The task is to find the strain along [0001] under uniaxial stress at which W2Mo2Te5Se3 (P3m1) has a volume per atom of 23.193 Å³. A deviation of 0.040 Å³ is allowed. Each run is a calculation with rev-vdW-DF2, done in VASP. The runs can be done at -2, -1, 0, +1 and +2 %. No other settings are possible.

We start at 0 %. The result is 23.477 Å³.

The value so far is too high. We know that stretching a crystal usually gives it more volume. So the next setting is -2 %, on the side this points to. It gives 23.078 Å³.

Fit a straight line to the last two points. The target falls at about -1.4 %. So the next run is at -1 %. It gives 23.273 Å³.

Compare the neighbouring settings -2 % and -1 %. One result lies above 23.193 Å³ and one below. Neither is within the tolerance, so no setting fits. The nearer result belongs to -1 %: 23.273 Å³. A straight line between them meets the target at about -1.4 %.